The task was to find a crystal with a transverse speed of sound of 5.039 km/s, within 0.200 km/s, among 8 crystals of two elements. Calculations used PBE+SOC in the unnamed plane-wave code, one crystal after another. Each candidate had a mean nearest-neighbour distance from previous calculations. These values are listed below.

```
candidate,structure,mean nearest-neighbour distance (Å)
BaCa3,Fm-3m,3.92
TiC,rock salt,2.17
NbN,rock salt,2.21
ScN,rock salt,2.26
NbC,rock salt,2.24
HfN,rock salt,2.27
CdSe,wurtzite,2.68
HfC,rock salt,2.32
```

For crystals of two elements, earlier data linked mean nearest-neighbour distance and transverse speed of sound. A larger mean nearest-neighbour distance mostly came with a lower transverse speed of sound. That guided which candidate we tried. The first candidate was HfC. Its transverse speed of sound came out as 3.806 km/s. The result was below the target. We chose TiC, whose mean nearest-neighbour distance was smaller at 2.17 Å. It gave 6.047 km/s. A linear estimate placed the target at a mean nearest-neighbour distance of about 2.24 Å. Among the remaining crystals, NbC was closest at 2.24 Å. It came out at 5.120 km/s. This was the crystal we were looking for. The search stopped.